### LiBr (rock salt): volume per atom as a function of pressure

The question is at which pressure the volume per atom of LiBr (rock salt) reaches 19.41 Å³, within 0.10 Å³. Calculations with r2SCAN in VASP answer it. Each run must use one of the settings 0, 1.5, 3 and 6 GPa.

Starting at 6 GPa gives a value of 17.49 Å³. It is known that pressure lowers the volume per atom. The value reached so far is too low. The next run therefore uses 3 GPa. Its result is 18.67 Å³. A straight line through the last two runs reaches the target at about 1.1 GPa. The nearest available setting is 1.5 GPa. It gives 19.43 Å³. The result matches the target of 19.41 Å³ within the tolerance. The search stops after three runs.

The following table records each run described above, from first to last.

```
pressure (GPa),volume per atom (Å³)
6,17.49
3,18.67
1.5,19.43
```